The question is at which pressure the density of ScGaCu2O4 (P-3m1) reaches 5.37 g/cm³, within 0.02 g/cm³. Calculations with MACE-MPA-0+D3(BJ) in MACE answer it. Runs could be performed at 0, 3, 6 and 12 GPa and at no other settings.

Starting at 6 GPa, the result is 5.49 g/cm³. Since pressure raises the density and the present value is too high, 0 GPa is the natural next setting. It yields 5.25 g/cm³. By a linear estimate from the last two runs, the target lies at about 3.0 GPa. The nearest setting, 3 GPa, yields 5.37 g/cm³. The result meets the target of 5.37 g/cm³ within the tolerance, so the search stops here.